**On the choice of share of Te replaced by S that gives Ba2GeTe2Se2 (P2_1/m) a desired formation energy**

The question here is at which share of Te replaced by S the formation energy of Ba2GeTe2Se2 (P2_1/m) reaches −1.3105 eV/atom, within 0.0080 eV/atom, and calculations with MACE-MPA-0 in MACE are used to answer it. At our disposal are runs at the settings 0, 25, 50, 75 and 100 % and at no others, and it is within this set that the answer has to be found.

At 25 %, the starting point, the result is −1.2798 eV/atom.

As the result is too high and one run is not enough to tell the direction, we try 50 % next, which gives −1.3114 eV/atom.

The result falls within the tolerance of the target, and the search is complete after two runs.